Finding the strain along [010] under uniaxial stress at which Ta2O5 (Cmmm) reached a chosen transverse strain

I wanted to know at which strain along [010] under uniaxial stress the transverse strain of Ta2O5 (Cmmm) would come to -0.20 %, within 0.04 %. This was worked out with PBEsol calculations in SIESTA 5.4.2. Calculations could be done only for the settings -1.5, -0.75, +0.75 and +1.5 %, and no values between or beyond these were available.

At +1.5 %, the first calculation gave -0.43 %. At this point the value was too low. From physics, a crystal that is stretched in one direction usually shrinks across it. Following this, +0.75 % was run next and gave -0.22 %. This was within the tolerance of the target, so the search ended.